## A search among crystals that contain nickel for a prescribed bulk modulus

Calculations with PBE, performed in CP2K 2026.2 for one candidate at a time, are used to find which of 12 crystals that contain nickel has a bulk modulus of 141.5 GPa to within 4.0 GPa.

For each candidate, the volume per atom is available from earlier calculations. The values are as follows.

<table>
<tr><th>candidate</th><th>volume per atom (Å³)</th></tr>
<tr><td>NiCu2 (fluorite)</td><td>13.88</td></tr>
<tr><td>NiRuGe2 (P2_1)</td><td>14.02</td></tr>
<tr><td>LuNiBi (half-Heusler)</td><td>22.25</td></tr>
<tr><td>ZrNi (CsCl type)</td><td>16.52</td></tr>
<tr><td>LuNiP (half-Heusler)</td><td>16.88</td></tr>
<tr><td>Cs2NiPd2Se4 (Fmmm)</td><td>30.65</td></tr>
<tr><td>Ni3Ge (Cu3Au type)</td><td>11.61</td></tr>
<tr><td>Ti2Ni (antifluorite)</td><td>16.70</td></tr>
<tr><td>Al2Ni (I4/mmm)</td><td>13.50</td></tr>
<tr><td>VNiSi (half-Heusler)</td><td>13.73</td></tr>
<tr><td>HfNiPb (half-Heusler)</td><td>20.30</td></tr>
<tr><td>NiPtSi (I-4m2)</td><td>14.26</td></tr>
</table>

Since earlier results for crystals that contain nickel show a lower bulk modulus mostly where the volume per atom is larger, the candidates are chosen with this in view.

The search begins with VNiSi, which gives 169.3 GPa. This is too high, so a crystal with a larger volume per atom is taken next. The choice is LuNiP, with a volume per atom of 16.88 Å³, and it gives 117.4 GPa. The last two results, joined by a straight line, point to a volume per atom of about 15.42 Å³. Calculation for the nearest remaining candidate, ZrNi with 16.52 Å³, returns 141.4 GPa. This crystal therefore meets the target of 141.5 GPa, and the search concludes after three runs.